Finding the biaxial strain in the (0001) plane that gives BN (P-6m2) a chosen minimum direct gap

In this part I wanted to find out at which biaxial strain in the (0001) plane the minimum direct gap of BN (P-6m2) reaches 5.06 eV, within 0.02 eV. To answer this I ran calculations with r2SCAN+rVV10 in VASP 6.6.1. My calculations are limited to the settings 0, +1, +2 and +3 %.

For a starting point I chose +1 %. This gave 5.00 eV. With the value too low and only one point so far, I needed a second run to see the trend. At 0 % I got 5.09 eV. My search ended without a suitable setting. The target of 5.06 eV falls between the results of 0 % and +1 %, and since these are neighbours, there is nothing in between to try. The closest result is 5.09 eV, for 0 %. Interpolating linearly, I would expect the target at about +0.3 %.